This search seeks the biaxial strain in the (10-10) plane for which the strain normal to the plane of TaNbCN (R3m) equals 0.627 % within 0.100 %. All runs are PBEsol calculations in VASP 6.6.1. Only the settings -2, -1, +1 and +2 % are available for calculation.

Run 1 is at -2 % and gives 1.465 %.

The search has so far given a value that is too high. We used the fact that a crystal that is stretched in a plane usually gets thinner across it to choose the next setting. That setting is -1 %. The result is 0.683 %.

The target is met within the tolerance. The search ends with this run.